**Finding a desired minimum direct gap among crystals of three elements**

We look among 11 crystals of three elements for one with a minimum direct gap of 6.7 eV, within 0.2 eV. The minimum direct gap is calculated for one candidate at a time, with revPBE in FLEUR MaX-R8.1. Structural relaxation was done separately, with PBEsol.

The known mean atomic masses of the candidates are as follows.

```
candidate         structure  mean atomic mass (u)
CuInS2                 R-3m                  60.6
InCuO2             P6_3/mmc                  52.6
Au4SO                 P-43m                 139.3
Si2SnC3               I-4m2                  35.2
YOF                    R-3m                  41.3
K2TiCl6               Fm-3m                  37.6
Li3Cl2F              I4/mmm                  18.5
PbZrO3     cubic perovskite                  69.3
Ga6AsP5                P3m1                  54.0
SrZrO3     cubic perovskite                  45.4
Cd3HgS4                  Cm                  83.3
```

Earlier results for crystals of three elements show that a higher mean atomic mass mostly goes with a smaller minimum direct gap. This guides the choice.

For CuInS2, the first candidate, the minimum direct gap is 1.3 eV. Since the value is too low, we try Li3Cl2F. Its mean atomic mass of 18.5 u is lower. The result is 6.6 eV. This crystal is the one sought, and the search stops.